Using LDA in ABINIT, the density of states near the Fermi level of 11 crystals that contain zirconium is calculated one at a time until one comes to 0.465 states/eV per atom, within 0.040 states/eV per atom. The structures used here come from an earlier relaxation with PBE, not with the method used for these values. Below, each candidate is listed with its mean atomic mass, which was known beforehand.

| candidate | structure | mean atomic mass (u) |
|---|---|---|
| ZrCo | CsCl type | 75 |
| Ba2ZrNbO6 | P4/mmm | 55 |
| ZrC | rock salt | 52 |
| ZrTi | CsCl type | 70 |
| ZrSi | Cmmm | 60 |
| ZrPd | CsCl type | 99 |
| ZrNbC2 | R-3m | 52 |
| ZrWC2 | R-3m | 75 |
| ZrRh | CsCl type | 97 |
| ZrN | NiAs type | 53 |
| ZrB2 | P6/mmm | 38 |

Among crystals that contain zirconium, a higher mean atomic mass has mostly gone with a higher density of states near the Fermi level in earlier results. That helped decide which candidate to try. I started with ZrB2, which gave 0.105 states/eV per atom. The value is too low, so the next choice was ZrC, whose mean atomic mass is higher at 52 u. It came out at 0.156 states/eV per atom. That is too low, so the next candidate has a higher mean atomic mass: Ba2ZrNbO6, with 55 u. It gave 0.226 states/eV per atom. Too low, so the search moved to a higher mean atomic mass. The next candidate, ZrSi with 60 u, gave 0.483 states/eV per atom. Since that is close enough to 0.465 states/eV per atom, this crystal is the one the search was meant to find, and the search ends after four runs.